At which biaxial strain in the (0001) plane does ScAlInN3 (P3m1) have a minimum direct gap of 2.271 eV, within 0.009 eV? The calculations below, done with PBEsol in ABINIT, answer this. We can only run the calculations at -1, -0.5, 0, +0.5 and +1 %.

The first setting is -0.5 %. The result is 2.179 eV. Since the result is too low and a single run shows no direction, I ran -1 % next. It gives 2.134 eV. From a straight line through the last two points, the target falls at about +0.52 %. At +0.5 %, the nearest setting, the result is 2.266 eV. This meets the target of 2.271 eV within the tolerance, and the search stops after three runs.